Exercise: search 13 crystals that contain tin for a maximum zone-centre phonon frequency without LO shift of 864.8 cm⁻¹. The tolerance is 30.0 cm⁻¹. We calculate one candidate at a time with GFN1-xTB in tblite. Before starting, we collect the bulk modulus of each candidate. These results come from earlier calculations and appear in the table below.

| candidate | bulk modulus (GPa) |
|---|---|
| SiSnC8 (Cm) | 324 |
| Ge5Sn7 (Pmm2) | 64 |
| Ge4Sn (I-4m2) | 68 |
| Si9Sn (R3m) | 79 |
| SiGe4Sn5 (R3m) | 61 |
| Si5Ge6Sn (C2) | 76 |
| Si2Ge3Sn (C222) | 74 |
| Si4Ge5Sn (Imm2) | 75 |
| Si6SnPb (P-42m) | 73 |
| Si4SnC5 (P3m1) | 199 |
| Si6GeSn5 (P3m1) | 62 |
| Si3GeSnC3 (Pmm2) | 158 |
| Si5Ge2SnC4 (P3m1) | 126 |

Earlier results give us a guide for crystals that contain tin. The bulk modulus and the maximum zone-centre phonon frequency without LO shift mostly rise together in them. So a higher bulk modulus points to a higher maximum zone-centre phonon frequency without LO shift.

We start with Si9Sn. The calculation gives 467.9 cm⁻¹.

This is too low. So we choose a crystal with a higher bulk modulus: Si4SnC5, with 199 GPa. It gives 863.9 cm⁻¹.

That is close enough to 864.8 cm⁻¹. This crystal is our answer.